**Finding the strain along [001] under uniaxial stress that gives BaHf2PbO6 (Pmm2) its wanted density**

For BaHf2PbO6 (Pmm2), we search for the strain along [001] under uniaxial stress that brings the density to 9.23 g/cm³, within 0.01 g/cm³. Each run uses PBEsol in ABINIT 10.8.3. The available runs use 0, +0.8, +1.6 and +2.4 %, and nothing lies in between.

At 0 %, the first calculation yields 9.34 g/cm³. The current result is too high. Since stretching a crystal usually lowers its density, the next run moves to +0.8 %, which gives 9.30 g/cm³. A straight line through the last two runs reaches the target at about +2.20 %. The nearest available setting is +2.4 %, and it gives 9.23 g/cm³. The search ends here, since the result matches 9.23 g/cm³ within the tolerance.